A crystal of specified maximum zone-centre phonon frequency without LO shift from crystals that contain selenium

Which of 10 crystals that contain selenium has a maximum zone-centre phonon frequency without LO shift of 177 cm⁻¹, within 10 cm⁻¹? The maximum zone-centre phonon frequency without LO shift is calculated with N12 in VASP 6.6.1, one candidate at a time.

Earlier calculations provide the volume per atom of every candidate, listed below.

| candidate | structure | volume per atom (Å³) |
|---|---|---|
| InCuSe2 | P3m1 | 24.4 |
| Sb2SeO2 | I4/mmm | 16.4 |
| PbSe | rock salt | 29.0 |
| HgCdSe2 | Cm | 29.1 |
| As2SeO2 | I4/mmm | 13.8 |
| InCuSe2 | I-42d | 24.3 |
| AlCd2AuSe4 | I-42m | 26.1 |
| VSe2 | rutile | 19.2 |
| MgCu2GeSe4 | I-42m | 22.4 |
| CdSe | zinc blende | 28.5 |

For crystals that contain selenium, earlier results link a larger volume per atom mostly to a lower maximum zone-centre phonon frequency without LO shift. The search uses this to choose candidates. The first candidate is AlCd2AuSe4, with a maximum zone-centre phonon frequency without LO shift of 339 cm⁻¹. Too high, hence a larger volume per atom. HgCdSe2, at 29.1 Å³, gives 176 cm⁻¹. The result is within the tolerance, and this crystal is the one sought.